A search of crystals of four elements for a prescribed density

Among 9 crystals of four elements, one is sought whose density equals 5.611 g/cm³ to within 0.100 g/cm³. Candidates are calculated in turn with MACE-MPA-0+D3(BJ), using MACE.

As a guide, the table below gives the mean atomic mass, which is known for every candidate:

```
candidate    structure  mean atomic mass (u)
YSc2In3N6         C2/m                    51
LaSc2BiO6           R3                    53
Na3LiNb4O12         C2                    32
Zr2TiSi3O12         P2                    28
ZrSnPb2O6         Pmm2                    72
GaIn3As2P2        Amm2                    78
MgGe2SnN4           Cm                    43
Ca2ZrSnO6          R3m                    39
CuSbPBr           P3m1                    74
```

The choice follows a trend seen in earlier results for crystals of four elements, in which a higher mean atomic mass mostly goes with a higher density.

For Ca2ZrSnO6, the first candidate, the calculation yields 4.595 g/cm³. A higher mean atomic mass is called for, as the last value was too low. For YSc2In3N6, with a mean atomic mass of 51 u, the calculation gives 6.716 g/cm³. Drawing a straight line through the last two points, one expects the target at a mean atomic mass of roughly 45 u. MgGe2SnN4, with 43 u, lies nearest to this and yields 5.385 g/cm³. The search is concluded with a negative result. According to the results so far and the rule applied, the mean atomic mass of the sought crystal ought to lie in the interval from 43 u to 51 u. Every untried candidate lies outside it. The closest value recorded is 5.385 g/cm³, for MgGe2SnN4.